Calculations with LDA in the unnamed plane-wave code were used to determine at which volume per atom the pressure of KF (CsCl type) comes to -3.3 GPa, within 0.1 GPa. Runs are available at 14.876, 15.718, 16.062 and 17.306 Å³ and at no other settings, which means the setting in question can only be one of these.

The first run, at 17.306 Å³, gives -5.8 GPa. It is known that a smaller volume means a higher pressure. With the current value too low, this pointed the search toward 16.062 Å³, and the run there gave -3.8 GPa. A straight line through the last two runs reaches the target at about 15.75 Å³, so the nearest available setting, 15.718 Å³, is taken next and gives -3.1 GPa. Here the search stops short of success: the target -3.3 GPa lies between the results for 15.718 Å³ and 16.062 Å³, with no setting in between, and neither result is within the tolerance. The closer one is 15.718 Å³, at -3.1 GPa, and linear interpolation suggests about 15.82 Å³.

The table below lists every run described above, in the order in which it was carried out.

```
volume per atom (Å³)  pressure (GPa)
17.306                          -5.8
16.062                          -3.8
15.718                          -3.1
```